The biaxial strain in the (001) plane required for SiGe (P2_1/m) to have a mean nearest-neighbour distance of 2.4379 Å, within a tolerance of 0.0020 Å, is found through a series of GFN1-xTB calculations in tblite 0.8.0. Runs can be carried out at -2.4, -1.2, 0, +1.2 and +2.4 %, and at no other setting.

The opening run is made at 0 % and gives 2.4470 Å. The value obtained so far is too high. Since stretching a crystal usually moves its atoms apart, the next run uses -2.4 %, which gives 2.4260 Å. A linear estimate from the last two results places the target near -1.0 %. The closest setting available, -1.2 %, yields 2.4372 Å. The result therefore matches the target of 2.4379 Å within the tolerance, and no further runs are needed.

All runs described above appear in the table below, in the order of their execution.

```
strain (%)  mean nearest-neighbour distance (Å)
0                                        2.4470
-2.4                                     2.4260
-1.2                                     2.4372
```